### TaW2MoS8 (P-6m2): mean nearest-neighbour distance against biaxial strain in the (0001) plane

For TaW2MoS8 (P-6m2), the mean nearest-neighbour distance is to be brought to 2.426 Å within 0.001 Å by choosing the biaxial strain in the (0001) plane. Runs use GFN1-xTB in tblite 0.8.0. The available settings are -1, -0.5, 0, +0.5 and +1 %, and no others.

Starting at 0 %, the value comes out at 2.432 Å. -0.5 % is tried next because the value so far is too high and stretching a crystal usually moves its atoms apart. The result is 2.429 Å. A straight line through the two latest points meets the target at roughly -1.00 %. Next is -1 %, the nearest available, giving 2.426 Å. That is within the tolerance, so the search ends here.